There are 12 crystals of three elements to choose from. We look for one with a formation energy of -2.166 eV/atom, within 0.090 eV/atom. The formation energy is calculated with PBEsol in SIESTA 5.4.2, one candidate at a time.

The volume per atom of each candidate was calculated earlier. The next table gives these values.

```
candidate          volume per atom (Å³)
Zr3HfN4 (P-6m2)                    11.8
MgNi4S6 (R-3)                      14.3
TlCoF3 (P4/mmm)                    13.7
GaAs3N4 (P-4m2)                    14.0
Hf3WO8 (P1)                        11.1
HfTaC2 (P-3m1)                     12.2
Cu5AuSn6 (P-3m1)                   19.2
In5Te3S2 (I4/mmm)                  27.0
NbAu3Se4 (P-43m)                   27.7
HfNbN2 (P3m1)                      13.7
AuPtSn2 (P-3m1)                    21.4
InCo2Sb (P2_1)                     15.4
```

Earlier results for crystals of three elements show a trend. Those with a larger volume per atom mostly have a higher formation energy. We use this to choose the next candidate. The first calculation is for HfNbN2. It gives -1.347 eV/atom. This is too high. So we pick a crystal with a smaller volume per atom: Hf3WO8, with 11.1 Å³. It gives -3.167 eV/atom. Draw a straight line through the last two points. It meets the target at a volume per atom of about 12.5 Å³. We take HfTaC2, with 12.2 Å³, which gives -0.450 eV/atom. The last two results give a linear estimate. The target should lie at a volume per atom of about 11.5 Å³. Among those left, Zr3HfN4 is closest at 11.8 Å³. It yields -2.128 eV/atom. The result is close enough to the target. This crystal is the answer.